Problem: find the biaxial strain in the (010) plane for which the calculated volume per atom of LiCuS2 (Pnnm) lies within 0.040 Å³ of 15.276 Å³. Method: PBEsol, in GPAW. Only the following settings are available for runs: -4.5, -3, -1.5 and 0 %.

A first calculation at 0 % yields 15.996 Å³. Here stretching a crystal usually gives it more volume. With the value so far too high, that places the next run at -3 %, and the result there is 15.508 Å³. Drawing a straight line through the last two results, we expect the target near -4.4 %. We run at -4.5 %, the closest setting available, and obtain 15.275 Å³. This result is close enough to the target of 15.276 Å³, and we stop here after three runs.